Goal: find the share of Cd replaced by Hg at which ZnCd3S4 (Amm2) has a lattice parameter b of 8.279 Å within 0.003 Å, using SevenNet-l3i5 calculations in SevenNet. Runs are possible only at 0, 33.3, 66.7 and 100 %.

Starting at 100 % yields 8.293 Å.

Starting from an extreme setting gave a value that was too high. That leaves settings on one side only, and 66.7 % comes next, with a result of 8.281 Å. This falls within the tolerance, so the search for 8.279 Å ends with two runs.